# Search over share of Se replaced by S for a target density in Sb4Te3Se3 (C2/m)

At which share of Se replaced by S does the density of Sb4Te3Se3 (C2/m) come to 6.4 g/cm³, within 0.1 g/cm³? We answer this with calculations using PBEsol in VASP. Runs are possible only at 0, 33.3, 66.7 and 100 %, and the search therefore stays within this set.

The first run, at 33.3 %, gives 6.2 g/cm³. We are below the target and do not yet know the direction, so we probe 66.7 %. The result is 6.0 g/cm³.

Since the last step worsens the result, we cross to 0 % and find 6.4 g/cm³. This lies within the tolerance, and the search ends after three runs.

All runs from this protocol appear below, in the order we carry them out.

| share replaced (%) | density (g/cm³) |
|---|---|
| 33.3 | 6.2 |
| 66.7 | 6.0 |
| 0 | 6.4 |